We searched 8 crystals of three elements for one with an effective electron mass of 0.43 mₑ, within 0.03 mₑ, computing the effective electron mass of each candidate in turn with WC in SIESTA. For each candidate the minimum direct gap is already known from earlier calculations:

| candidate | minimum direct gap (eV) |
|---|---|
| Zn3CdTe4 (Cm) | 1.0 |
| SrHfO3 (Imma) | 4.0 |
| Na2SnCl6 (Fm-3m) | 1.8 |
| TiSiO4 (Cmmm) | 1.0 |
| Ga4N3F3 (Cm) | 0.8 |
| CsLi3S2 (P-3m1) | 2.9 |
| KBiO2 (R-3m) | 1.6 |
| KClO3 (R3m) | 4.5 |

Among crystals of three elements, a larger minimum direct gap has mostly gone with a larger effective electron mass in earlier results, and this guides which candidate to try.

The first candidate is Zn3CdTe4, whose effective electron mass comes out as 0.08 mₑ. This is too low, so we turned to a crystal with a larger minimum direct gap: CsLi3S2, whose minimum direct gap is 2.9 eV, gives 0.39 mₑ. Since the result is too low, we chose SrHfO3, whose minimum direct gap is larger at 4.0 eV, and obtained 0.55 mₑ. Taken together, the results so far and the rule guiding the search place the wanted crystal at a minimum direct gap between 2.9 eV and 4.0 eV, but none of the remaining untried candidates falls in that range. The closest result was that of CsLi3S2, at 0.39 mₑ, so the search ends here after three runs without a match.